Using PBEsol+D3 in GPAW, I looked for the pressure at which the density of AlP (zinc blende) equals 2.43 g/cm³ to within 0.01 g/cm³. I could only run the calculations at 0, 2, 4, 6 and 8 GPa, so the answer has to come from those settings.

I began with 0 GPa, which gives 2.38 g/cm³. So far the value was too low. It is well established that pressure raises the density, so the next setting to try was 4 GPa, and it gave 2.48 g/cm³.

A straight line through the last two runs reaches the target at about 2.0 GPa. The nearest setting available is 2 GPa, and it gives 2.43 g/cm³. That result lies within the tolerance, so three runs were all it took.

The following table collects each of the runs mentioned so far, from first to last.

```
pressure (GPa)	density (g/cm³)
0	2.38
4	2.48
2	2.43
```